## A crystal of specified mean nearest-neighbour distance from crystals of space group I-4m2

Which of 9 crystals of space group I-4m2 has a mean nearest-neighbour distance of 2.3954 Å, within 0.0200 Å? The mean nearest-neighbour distance is calculated with LAK in VASP 6.6.1, one candidate at a time.

Already known for all candidates is the mean atomic mass:

```
candidate  mean atomic mass (u)
NbAlO4                    30.65
Al5Sb3As2                 65.00
La2H2C                    58.37
ZrHfO4                    55.62
Si2Ge2SnC                 55.36
Ga3As2P                   65.00
Al2In3P5                  55.33
MgScSe2I                  70.82
Y2CuPSe2                  71.71
```

Among crystals of space group I-4m2, those with a higher mean atomic mass have mostly had a larger mean nearest-neighbour distance in earlier results, and the choice of candidates follows this.

NbAlO4 comes first and gives 1.9330 Å.

Too low, hence a higher mean atomic mass. Al5Sb3As2, at 65.00 u, gives 2.5971 Å.

By a straight line through the last two results, the target lies at a mean atomic mass of about 54.57 u. Al2In3P5 (55.33 u) is nearest and yields 2.4872 Å.

Search ended without a match after three runs. From the results and the search rule, the wanted crystal should have a mean atomic mass between 30.65 u and 55.33 u, but no untried candidate falls in that range. Closest result: Al2In3P5, at 2.4872 Å.